Which of the crystals of space group Amm2 has the wanted maximum zone-centre phonon frequency without LO shift

I am looking for a crystal among 8 crystals of space group Amm2 whose maximum zone-centre phonon frequency without LO shift is 314 cm⁻¹, within 30 cm⁻¹. Each candidate is calculated in turn with PET-MAD-S 1.6 in UPET 0.3.1. Here is the mean atomic mass of each candidate, known beforehand.

| candidate | mean atomic mass (u) |
|---|---|
| Y2Mg3Ag5 | 79.01 |
| MgHg3S4 | 94.29 |
| Ba3Mg2Hf3Sb10 | 122.98 |
| Ag2BrF | 78.66 |
| Al3SiB5 | 18.12 |
| Pd2Pt4Ge3 | 134.56 |
| AlGa2In3N6 | 49.58 |
| NaLiB2F8 | 16.96 |

The choice is guided by earlier results for crystals of space group Amm2. In these, crystals with a higher mean atomic mass mostly have a lower maximum zone-centre phonon frequency without LO shift.

The calculation for Pd2Pt4Ge3, the first candidate, gives 251 cm⁻¹. Since the value is too low, a lower mean atomic mass is needed. Ba3Mg2Hf3Sb10 has 122.98 u and gives 257 cm⁻¹. Below target. The next choice is Y2Mg3Ag5, with a lower mean atomic mass of 79.01 u, giving 298 cm⁻¹. That matches the target of 314 cm⁻¹, and the search stops after three runs.